# Tuning the lattice parameter a of ReWO6 (P4/mmm) by pressure

For ReWO6 (P4/mmm), the pressure is sought at which the lattice parameter a equals 5.369 Å to within 0.003 Å. The calculations employ PBE and were run in VASP 6.6.1. The available settings are limited to 0, 3, 6 and 9 GPa, and calculations at intermediate values are not possible.

The initial run was made at 6 GPa and produced 5.350 Å. Because pressure usually shortens the lattice parameters, a value that is too low indicates which side of the range to pursue. The run at 0 GPa was chosen on that basis and yields 5.393 Å.

On a straight-line estimate through the last two results, the target lies at about 3.3 GPa. The next run was therefore made at 3 GPa, the nearest possible setting, and gave 5.371 Å. The search is therefore complete, having required three runs in total.

For reference, all runs reported so far are summarised in the table below, in order of execution.

```
pressure (GPa)  a (Å)
6               5.350
0               5.393
3               5.371
```